This search covers 9 crystals that contain silicon and targets a transverse speed of sound of 1.515 km/s within 0.200 km/s. The transverse speed of sound is calculated for each candidate in turn, with CHGNet 0.3.0 in the chgnet package. From earlier calculations, the candidates have the following values of mean nearest-neighbour distance.

| candidate | mean nearest-neighbour distance (Å) |
|---|---|
| SiO2 (P3_121) | 1.62 |
| WSi2 (P6_222) | 2.56 |
| Si2Ge (P3m1) | 2.39 |
| SiO2 (rutile) | 1.78 |
| WSi3Pb3O12 (R3) | 1.79 |
| SiO2 (P3_221) | 1.62 |
| Si5Ge3 (Amm2) | 2.39 |
| Si3N4 (I-43d) | 1.76 |
| TiZn3NiSiO8 (R3m) | 1.85 |

In earlier results for crystals that contain silicon, candidates with a larger mean nearest-neighbour distance were mostly those with a lower transverse speed of sound. This informs which one we try next.

Starting with SiO2 (P3_121), we obtain a transverse speed of sound of 3.962 km/s. The value is above the target. The next candidate should have a larger mean nearest-neighbour distance. TiZn3NiSiO8 has 1.85 Å, and it gives 3.070 km/s. The result is above the target. Next is Si2Ge, with a larger mean nearest-neighbour distance of 2.39 Å, giving 1.810 km/s. The last two results point, on a straight line, to a mean nearest-neighbour distance of about 2.52 Å. The nearest remaining crystal is WSi2, with 2.56 Å, giving 1.390 km/s. The target is met by WSi2, with 1.390 km/s, after four runs.